Which of 12 crystals of two elements has a minimum direct gap of 1.8 eV, within 0.2 eV? The minimum direct gap is calculated with LDA in GPAW 26.7.0 for one candidate at a time. Before these calculations, the structures were relaxed with another method, r2SCAN+D3(BJ).

For every candidate the mean atomic mass is already known, as listed below.

```
candidate,structure,mean atomic mass (u)
GeSe2,Ibam,76.9
BeBr2,Ibam,56.3
TiBr4,C2/c,73.5
OsO4,C2/c,50.8
SiH,P-3m1,14.5
TeCl,C2/m,81.5
PtS2,P6_3mc,86.4
AlSe,C2/m,53.0
BeCl2,CdI2 type,26.6
SiP,Cmc2_1,29.5
As2O3,Fd-3m,39.6
ZrSe2,P2_1/c,83.1
```

For crystals of two elements, earlier results indicate that the minimum direct gap is mostly smaller where the mean atomic mass is higher. The search uses this as a guide.

For PtS2, the first candidate, the result is 0.9 eV. Next, because the value is too low, comes TiBr4, whose mean atomic mass of 73.5 u is lower. Its result is 1.7 eV. Since this is within the tolerance of the target value, this crystal is the one that was looked for, found after two runs.